We determine the share of N replaced by C at which the lattice parameter c of Zr3HfN4 (Cmmm) reaches 3.2598 Å to within 0.0050 Å, using optB88-vdW calculations performed with CP2K. Calculations could be carried out only at 0, 25, 50, 75 and 100 %.

We begin at 75 %, which gives 3.2937 Å. The first value is above the target, and a single point cannot show the trend. A run at 25 % therefore follows, giving 3.2495 Å. The target is located between the runs at 25 % and 75 %. Accordingly, 50 % is tried next and gives 3.2738 Å. Although 25 % and 50 % are neighbouring settings whose results enclose the target of 3.2598 Å, both remain outside the tolerance. The search therefore ends without a match. The closest result, 3.2495 Å, belongs to 25 %, and interpolation suggests that the target would be reached at about 36 %.